At which pressure does the lattice parameter a of GaInCu2S4 (I-42m) attain 5.41 Å, within a tolerance of 0.01 Å? This question is addressed by HSE06 calculations in VASP. In the present work, only the settings 0, 1.5, 3, 4.5 and 6 GPa were accessible to calculation.

An initial calculation at 0 GPa yields 5.45 Å.
The current value is too high. As pressure usually shortens the lattice parameters, the appropriate next setting is 3 GPa, for which the calculation returned 5.38 Å.
A linear estimate from the last two runs gives about 1.7 GPa. The nearest setting that can be used is 1.5 GPa, yielding 5.41 Å.
This falls within the tolerance, and the search is accordingly concluded.